**Finding the pressure at which Cu2O (Pn-3m) reaches a chosen effective hole mass**

For Cu2O (Pn-3m), the question is what pressure gives an effective hole mass of 0.296 mₑ, within 0.007 mₑ. Runs at different settings were calculated in GPAW with r2SCAN. Calculations can only be carried out at the following settings: 0, 4, 8 and 16 GPa.

Starting at 0 GPa, the calculated value is 0.434 mₑ.

Since the first result was too high and it came from the setting at the very end of the range, the search had to move in the only direction left. This led to 4 GPa, which gave 0.392 mₑ.

Drawing a straight line through the last two results puts the target at about 13.1 GPa. The closest available setting is 16 GPa, and there the value is 0.292 mₑ.

This meets the target of 0.296 mₑ within the tolerance, and the search ends.